The aim was a strain normal to the plane of 2.554 % for MgMn5Se3S3 (P3m1), within 0.400 %, by adjusting the biaxial strain in the (10-10) plane. All runs were PBE calculations in VASP 6.6.1. We can run at -3, -1.5, +1.5 and +3 %, but not at anything in between or beyond those.

A first calculation at +1.5 % came out at -1.726 %.

So far the value had come out too low. As a crystal that is stretched in a plane usually gets thinner across it, the sensible next step was -3 %, and that run gave 3.497 %.

Going by a straight line through the two most recent runs, the target should lie near -2.2 %. I used the nearest available setting, -1.5 %, which gave 1.731 %.

So the search ends without a match. The target, 2.554 %, falls between the results for the neighbouring settings -3 % and -1.5 %, and neither is within the tolerance. The closest result is 1.731 %, for -1.5 %. On a straight line between the two, the target would be met at about -2.2 %.